### Screening of films that contain cadmium for a target ionisation energy

PBE calculations in GPAW are used to identify, among 9 films that contain cadmium, a crystal whose ionisation energy equals 5.72 eV within 0.03 eV. One candidate is calculated at a time. Below, the candidates are given with the band gap known from earlier calculations.

```
candidate,crystal structure,film,band gap (eV)
MgCdSn2O6(0001),–,"10 Å, Cd at the surface",2.011
CdTe(10-10),wurtzite,8.1 Å,1.385
MgCd2SeS2(11-20),P3m1,6.3 Å,2.014
CdHgS2(11-20),P3m1,8.4 Å,1.354
MgZnCd2Te4(010),Cm,9.2 Å,1.694
Mg5CdO6(100),C2/m,13.9 Å,1.091
ZnCdSe2(11-20),P3m1,8.4 Å,1.720
HgCdTe2(11-20),R3m,7.1 Å,1.036
CdS(11-20),NiAs type,7.6 Å,1.555
```

Earlier results for films that contain cadmium show that a larger band gap mostly goes with a higher ionisation energy, and this trend is used to guide the choice of candidates.

1. Calculation of the first candidate, MgCd2SeS2(11-20), gives 5.97 eV.
2. The value exceeds the target, so a candidate with a smaller band gap is chosen. For ZnCdSe2(11-20) (1.720 eV), 5.84 eV is obtained.
3. Taking a straight line through the preceding two results, a band gap near 1.449 eV is predicted. Among the remaining crystals, CdTe(10-10) (1.385 eV) is nearest and yields 5.33 eV.
4. A linear estimate from the last two results puts the target near a band gap of 1.641 eV. The nearest remaining candidate, MgZnCd2Te4(010), with 1.694 eV, yields 5.44 eV.

The wanted crystal could not be located among the candidates examined. It is inferred from the results and the governing rule that its band gap lies between 1.694 eV and 1.720 eV, a range in which no untried candidate is found. Across the four runs performed, the closest value, 5.84 eV, was computed for ZnCdSe2(11-20).